The task is to find the biaxial strain in its plane at which ReMoS4 (single layer) has a film height of 3.313 Å, to within 0.009 Å. Each run uses PBEsol in the unnamed plane-wave code. Runs can only be done at -3, -1.5, 0, +1.5 and +3 %. Nothing in between is available.

The first run, at 0 %, gives 3.293 Å.

Too low so far, and one run alone gives no direction. At +1.5 %, the second run yields 3.230 Å.

Moving in the opposite direction, to -3 %, gives 3.374 Å.

The linear estimate from the last two runs puts the target near -1.1 %. We run at -1.5 %, the closest setting, and obtain 3.340 Å.

The search ends without a setting inside the tolerance. 3.313 Å falls between the results for -1.5 % and 0 %. Closest: 0 %, with 3.293 Å. Interpolating linearly between the two gives roughly -0.6 %.

Each run described in this section is given in the table, ordered by when it was made.

| strain (%) | height (Å) |
|---|---|
| 0 | 3.293 |
| 1.5 | 3.230 |
| -3 | 3.374 |
| -1.5 | 3.340 |